**Searching among crystals that contain lanthanum for a given maximum zone-centre phonon frequency without LO shift**

Among 16 crystals that contain lanthanum, one with a maximum zone-centre phonon frequency without LO shift of 463 cm⁻¹, within 20 cm⁻¹, is sought. Candidates are calculated one at a time with MACE-MPA-0 in MACE 0.3.16. Known values of volume per atom from earlier calculations:

| candidate | volume per atom (Å³) |
|---|---|
| LaTiPb (P6_3/mmc) | 25.8 |
| NaLaSn2O6 (Pmm2) | 13.6 |
| LaLuSc2O6 (R3) | 14.6 |
| La2LuYO6 (Cm) | 14.9 |
| LaLuY2O6 (Cm) | 14.3 |
| LaSc2S4Br (P4/mmm) | 30.1 |
| La2ScTaO7 (Cmmm) | 14.5 |
| LaYIn2O6 (P4/mmm) | 14.4 |
| SrLa2SnO6 (R32) | 18.4 |
| LaLuTa2O8 (C2) | 13.0 |
| La2PO2 (I4/mmm) | 20.2 |
| La2Al8Ru (P4/mmm) | 20.4 |
| La2Se2S (P-6m2) | 34.9 |
| LaGa2BiO6 (P-3m1) | 14.2 |
| La2Ag3Pt3 (Amm2) | 21.6 |
| Ba2LaNbCu2O8 (P4/mmm) | 14.1 |

Among crystals that contain lanthanum, a larger volume per atom mostly goes with lower values of maximum zone-centre phonon frequency without LO shift, according to earlier results. The search uses this.

For LaLuY2O6, the first candidate, the maximum zone-centre phonon frequency without LO shift is 562 cm⁻¹. This is above the target. A candidate with a larger volume per atom should help, and SrLa2SnO6 has one, at 18.4 Å³. Its result is 603 cm⁻¹. The step to SrLa2SnO6 went away from the target despite the rule of thumb. Since the volume per atom is not all that counts, the search goes on. To bring the value down, a crystal with a larger volume per atom is needed. La2Ag3Pt3, with 21.6 Å³, gives 138 cm⁻¹. A linear estimate from the last two results points to a volume per atom of about 19.4 Å³. The nearest remaining candidate is La2PO2, at 20.2 Å³, which gives 460 cm⁻¹. The search therefore ends here with the crystal sought.